Exercise: which of 13 crystals that contain gallium has a band gap of 2.8 eV, within 0.1 eV? The band gap is calculated one candidate at a time with PBE in VASP 6.6.1. From earlier calculations, the candidates have the following mean nearest-neighbour distance:

```
candidate	structure	mean nearest-neighbour distance (Å)
AlGa2In3P6	P31m	2.4331
ZnGa2O4	R3m	1.9736
AlGaSbN	Pc	2.1199
ScGaSnO5	P2/m	1.9682
CrGa8W	C2/m	2.6694
Ga6BiSb5	P-4m2	2.7028
GaInN2	C2/m	2.0996
AlGaBi4Sb6	Pm	2.8677
AlGaNi2	P4/mmm	2.5155
Ga4Bi3Sb	I4mm	2.9092
YSc3GaN5	R3m	2.2619
Al2Ga2AsP3	Fmm2	2.3939
Y2VGaO7	Cm	1.8632
```

Among crystals that contain gallium, a larger mean nearest-neighbour distance mostly goes with a smaller band gap, according to earlier results. The search uses this rule.

A first calculation, for ScGaSnO5, yields a band gap of 2.1 eV. The result is below target, so a smaller mean nearest-neighbour distance is called for. Y2VGaO7 has 1.8632 Å and comes out at 2.8 eV. This crystal is the one sought, and the search ends.